The density of GeO2 (rutile) is to be brought to 6.24 g/cm³, within 0.01 g/cm³, by adjusting the biaxial strain in the (001) plane. Each setting is calculated with rigid-ion Morse using LAMMPS 22 Jul 2025. Calculations are available only at the following settings: -1, -0.5, 0, +0.5 and +1 %.

A first calculation at 0 % gives 6.16 g/cm³. It is known that stretching a crystal usually lowers its density. With the current value too low, the next run therefore uses -0.5 % and returns 6.20 g/cm³. A straight line through the last two runs reaches the target at about -1.00 %. The nearest available setting is -1 %, which gives 6.24 g/cm³. This value is acceptable, being within the tolerance, and the search concludes with three runs in all.

The complete record of these runs follows, arranged in the order in which they were performed.

```
strain (%),density (g/cm³)
0,6.16
-0.5,6.20
-1,6.24
```